At which pressure does the lattice parameter a of MnAl2CoPt4 (R-3m) come to 4.2578 Å, within 0.0040 Å? This was determined from PBEsol calculations in VASP. It should be kept in mind that calculations are possible at 0, 5, 10 and 15 GPa and at no other settings.

The first run, at 0 GPa, gives 4.2872 Å.

The value so far is too high. Since pressure usually shortens the lattice parameters, the next run uses 5 GPa, which gives 4.2550 Å.

With this, the tolerance is satisfied and the search was stopped.

Interpolating between the runs, a value of exactly 4.2578 Å is estimated at about 4.57 GPa.